### Among lead-doped crystals that contain tellurium, a crystal with the wanted change in volume per atom

The task is to find, among 13 lead-doped crystals that contain tellurium, a crystal with a change in volume per atom of 1.265 % within 0.100 %. We calculate one candidate after another with r2SCAN+rVV10, using the unnamed plane-wave code.

The following table shows the distance to the site's neighbours of the candidates, which earlier calculations provide.

| candidate | crystal structure | defect | mean distance to neighbours (Å) |
|---|---|---|---|
| BiSbTe2Se | P1 | Pb-doped, cell of 30 atoms | 3.101 |
| As2Te3 | C2/m | Pb-doped, cell of 30 atoms | 3.113 |
| In3AgP2Te2 | P-4m2 | Pb-doped, cell of 32 atoms | 2.850 |
| Bi3SbTe5Se | Cm | Pb-doped, cell of 40 atoms | 3.184 |
| Zn2AlCuTe4 | I-42m | Pb-doped, cell of 40 atoms | 2.966 |
| Sb2TeSe2 | R3m | Pb-doped, cell of 35 atoms | 3.045 |
| GeBi2Te4 | R3m | Pb-doped, −1.5% biaxial strain in the (0001) plane, cell of 28 atoms | 3.209 |
| Ga3InTeS3 | P3m1 | Pb-doped, cell of 32 atoms | 2.937 |
| Mg2InAgTe4 | I-42m | Pb-doped, cell of 40 atoms | 2.995 |
| GaInCu2Te4 | I-4 | Pb-doped, cell of 32 atoms | 2.973 |
| SiBi4Te7 | P-3m1 | Pb-doped, cell of 48 atoms | 3.210 |
| ZnTe | wurtzite | Pb-doped, cell of 36 atoms | 3.037 |
| AgInTe2 | I-42d | Pb-doped, cell of 32 atoms | 2.990 |

Among lead-doped crystals that contain tellurium, a larger distance to the site's neighbours mostly goes with a smaller change in volume per atom, according to earlier results. This guides which candidate I pick next.

We begin the search with Pb-doped BiSbTe2Se. Its change in volume per atom comes out as -0.653 %. This is below the target, so we pick a crystal with a smaller distance to the site's neighbours next: Pb-doped Ga3InTeS3, with a distance to the site's neighbours of 2.937 Å. It gives 1.883 %. From a linear estimate based on the last two results, we expect the target near a distance to the site's neighbours of 2.977 Å. The nearest remaining candidate is Pb-doped GaInCu2Te4, at 2.973 Å, which yields 2.494 %. Against the rule of thumb, Pb-doped GaInCu2Te4 takes us further from the target. The distance to the site's neighbours alone does not decide the outcome, and we go on. With the result above the target, we turn to a larger distance to the site's neighbours. The candidate Pb-doped Sb2TeSe2 has a distance to the site's neighbours of 3.045 Å and gives 0.373 %. A linear estimate from the last two results points to a distance to the site's neighbours of about 3.015 Å. Pb-doped Mg2InAgTe4 comes closest among those left, with 2.995 Å, and gives 1.043 %. To raise the result, we look for a crystal with a smaller distance to the site's neighbours. Pb-doped AgInTe2, at 2.990 Å, gives 1.247 %. The search stops here, after six runs, because this crystal meets the target closely enough.